## Finding a crystal with a chosen volume per atom among crystals that contain nickel

The aim is to find which of 12 crystals that contain nickel has a volume per atom of 11.057 Å³, within 0.200 Å³. The volume per atom is calculated for one candidate at a time with rVV10 in VASP 6.6.1. The mean atomic mass is already known for each candidate and is listed in the table below.

```
candidate          mean atomic mass (u)
Ta2Al3Ni (R-3m)                    83.6
MnCoNiGe (F-43m)                   61.3
CoNi (R-3m)                        58.8
NiH2O2 (P-3m1)                     18.5
Ni2RuSi6 (P-3m1)                   43.0
NiGe (Pnma)                        65.7
MnCoNi2B2 (Fmm2)                   42.1
Al4Ni3Ag (P4/mmm)                  49.0
Al2Ni (P2_1/m)                     37.6
HfNiPbO4 (I4mm)                    72.6
MnFeNi (I4mm)                      56.5
MnCoNiPb (F-43m)                   94.9
```

For crystals that contain nickel, earlier results show that a higher mean atomic mass mostly goes with a larger volume per atom, and the choice of candidates followed this trend.

The first candidate is HfNiPbO4, and its volume per atom comes out as 13.110 Å³. The result is above the target, so we choose a crystal with a lower mean atomic mass, namely MnFeNi (56.5 u). It gives 11.220 Å³. The search stopped here, since this crystal gives the required value within the tolerance.